### Selecting from crystals of space group P-3m1 by maximum zone-centre phonon frequency without LO shift

Goal: among 11 crystals of space group P-3m1, find one with a maximum zone-centre phonon frequency without LO shift of 494.06 cm⁻¹ within 20.00 cm⁻¹. Each candidate is calculated in turn with r2SCAN using VASP. Each candidate's bulk modulus, known from earlier calculations, is shown in the table.

| candidate | bulk modulus (GPa) |
|---|---|
| KTlBr2 | 17.54 |
| CaCd2Sb2 | 44.75 |
| KTlI2 | 14.10 |
| KTlCl2 | 20.58 |
| SiGe | 84.31 |
| GaInCu2O4 | 153.31 |
| YbMg2Sb2 | 45.88 |
| Sc2InN3 | 203.76 |
| Mg3Sb2 | 46.49 |
| Ge3SeS2 | 66.49 |
| Rb2PtC2 | 40.03 |

For crystals of space group P-3m1, a higher bulk modulus has mostly gone with a higher maximum zone-centre phonon frequency without LO shift in earlier results. The choice is guided by that. For Sc2InN3, the first candidate, the maximum zone-centre phonon frequency without LO shift is 631.81 cm⁻¹. Too high. Turning to a lower bulk modulus, the next candidate is GaInCu2O4 (153.31 GPa), which gives 742.06 cm⁻¹. Contrary to the rule of thumb, GaInCu2O4 takes the result away from the target, showing that bulk modulus is not the whole story. Searching continues. Since the result exceeds the target, SiGe follows, with a lower bulk modulus of 84.31 GPa, and yields 481.92 cm⁻¹. This is the crystal that was looked for. It meets 494.06 cm⁻¹, and the search needed three runs.